# The biaxial strain in the (0001) plane at which TaAl10Co (R-3) attains a chosen volume per atom

Here the question is at which biaxial strain in the (0001) plane the volume per atom of TaAl10Co (R-3) comes to 14.64 Å³ (within 0.03 Å³). Calculations with PBEsol in VASP 6.6.1 provide the answer. Runs are available at -2.4, -1.6, -0.8 and 0 % and at no other settings.

At 0 %, the starting point, the result is 15.16 Å³.

The value so far is too high. Since stretching a crystal usually gives it more volume, the next run moved to −0.8 %, which gave 14.98 Å³.

Following a straight line through the two most recent runs, we expect the target around −2.31 %. At −2.4 %, the nearest available setting, we obtain 14.64 Å³.

That result lies within the tolerance, and no further runs were needed. The search took three runs in total.

For reference, every run discussed so far is collected below in the order it was made.

| strain (%) | volume per atom (Å³) |
|---|---|
| 0 | 15.16 |
| −0.8 | 14.98 |
| −2.4 | 14.64 |